Calculations with LDA, performed in CP2K, are used to find the strain along [0001] under uniaxial stress at which Mo2Se3S (P3m1) has a volume per atom of 19.18 Å³, allowing a deviation of 0.03 Å³. Calculations are available only at the settings 0, +1.2, +2.4 and +3.6 %.

Starting at 0 %, the calculation produces 18.95 Å³. The value so far is too low. Since stretching a crystal usually gives it more volume, the next run used +2.4 %, which gave 19.37 Å³. A linear estimate from the last two results places the target near +1.3 %. The closest setting that can be used is +1.2 %, and it yields 19.16 Å³. This is close enough to the target of 19.18 Å³, and the search stops.